For BiS2 (C2/m), we look for the biaxial strain in the (001) plane that gives a mean nearest-neighbour distance of 2.468 Å within 0.001 Å. Each run is a calculation with PBE+D3(BJ) in VASP 6.6.1. Runs are available at -2, -1, 0, +1 and +2 % and at no other settings.

The run at 0 % serves as a starting point and gives 2.465 Å. The value is below the target, and one run alone does not indicate the direction of change. A second run at +1 % gives 2.464 Å.

From the last two runs, a linear estimate gives about -3.0 %. The next run is made at -2 %, the setting closest to it, with the result 2.471 Å. A straight line through the last two runs reaches the target at about -0.7 %. The nearest available setting is -1 %, which gives 2.468 Å. This agrees with the target of 2.468 Å within the tolerance, which concludes the search after four runs.

The following table records each of the preceding runs, arranged in the order in which they were made.

| strain (%) | mean nearest-neighbour distance (Å) |
|---|---|
| 0 | 2.465 |
| 1 | 2.464 |
| -2 | 2.471 |
| -1 | 2.468 |